The aim here is a minimum direct gap of 0.877 eV for SnO2 (rutile), accurate to 0.007 eV, and the setting to vary is the strain along [001] under uniaxial stress. All runs use WC in Quantum ESPRESSO. The crystal structures were relaxed beforehand with PBEsol. The calculations are limited to a fixed set of settings, namely -1, -0.5, 0, +0.5 and +1 %, and no values in between are available.

A first run at 0 % yields 0.844 eV.

The result lies below the target, and one run alone does not tell us the direction. At +1 % we get 0.774 eV.

If we draw a straight line through the last two points, it meets the target near −0.47 %. We take −0.5 %, the closest setting we have, and obtain 0.879 eV.

The result is close enough to the target of 0.877 eV, and no further runs are needed.